We look for the pressure at which the lattice parameter a of Al2Fe3Mo3C2 (P-4m2) equals 3.988 Å, allowing a tolerance of 0.002 Å. The answer comes from calculations with PBE in the unnamed code. Keep in mind that runs exist only for 0, 2, 4 and 8 GPa, so the answer must be one of these settings.

We begin at 8 GPa, where the calculation gives 3.954 Å.

The value so far is too low. Since pressure usually shortens the lattice parameters, the next setting to try is 4 GPa, which gives 3.977 Å.

The last two results, joined by a straight line, reach the target at about 2.1 GPa. Taking the nearest available setting, 2 GPa, gives 3.989 Å.

Since this lies within the tolerance, the search is finished.